Target: an effective hole mass of 2.063 mₑ for ZrTiO4 (I4_1md), within 0.010 mₑ. I vary the pressure and calculate with LDA+U, using SIESTA 5.4.2. The geometries come from an earlier PBEsol relaxation. The available settings are 0, 3, 6, 9 and 12 GPa, and nothing in between.

At 3 GPa the result is 2.004 mₑ. The value is too low, and one run gives no direction. Second run at 9 GPa: 1.914 mₑ. From a straight line through the last two runs: about -0.9 GPa. Next run at 0 GPa, the closest I can use. Result: 2.057 mₑ. That is within the tolerance, so I stop here.

Below are all runs, in the order in which I ran them.

| pressure (GPa) | hole mass (mₑ) |
|---|---|
| 3 | 2.004 |
| 9 | 1.914 |
| 0 | 2.057 |